This search concerns Ba2TeS (R-3m) and its in-plane stress. The target is 0.45 GPa, with a tolerance of 0.09 GPa. The setting to vary is the biaxial strain in the (0001) plane, and the runs use PBEsol in Quantum ESPRESSO 7.5. Calculations are available only at -1.5, -0.75, +0.75 and +1.5 %.

The search starts at −0.75 %. The result is −0.44 GPa.

At this point the value is too low. The relevant fact is that more stretching needs more tensile stress. This points to +1.5 % as the next setting. The run gives 0.83 GPa.

A straight line through the last two runs reaches the target at about +0.83 %. The nearest available setting is +0.75 %. It gives 0.42 GPa.

This is within the tolerance of the target. The search stops here.